The task is to find the share of Si replaced by Ge at which Si (diamond) has a Debye temperature of 442.53 K, to within 10.00 K. The calculations use PBE in GPAW 26.7.0. Keep in mind that runs exist only for 0, 12.5, 50 and 75 %, so the answer must be one of these settings.

Run one is made at 75 %. It gives 390.80 K.

Run one used an extreme setting and fell short of the target. With only one direction left to try, 50 % came next and gave 448.35 K.

That result is close enough to the target of 442.53 K, and no further runs are needed.

An interpolation between the runs puts the exact value of 442.53 K at about 52.5 %.